The goal is the share of Ge replaced by As at which SiGe (wurtzite) has a lattice parameter c of 6.4637 Å, to within 0.0090 Å. Each run uses PBEsol in GPAW 26.7.0. The choice of setting is limited to 0, 5.56, 12.5 and 25 %.

The first setting tried is 12.5 %. It yields 6.4037 Å.

The value is too low. One run cannot tell the direction. We try 0 % next and get 6.4631 Å.

This meets the target, 6.4637 Å, within the tolerance. The search took two runs.